The goal is a mean nearest-neighbour distance of 2.2823 Å for Mn3Co4WP4 (Pm), within 0.0009 Å. We change the biaxial strain in the (100) plane and calculate the mean nearest-neighbour distance with PBE, using VASP. The available settings are 0, +0.75, +1.5 and +2.25 %. No other values can be used.

We start at +2.25 %. The result is 2.2934 Å.

The current value is too high. Because stretching a crystal usually moves its atoms apart, the next setting is +0.75 %. This run gives 2.2827 Å. That meets the target of 2.2823 Å. No more runs are needed.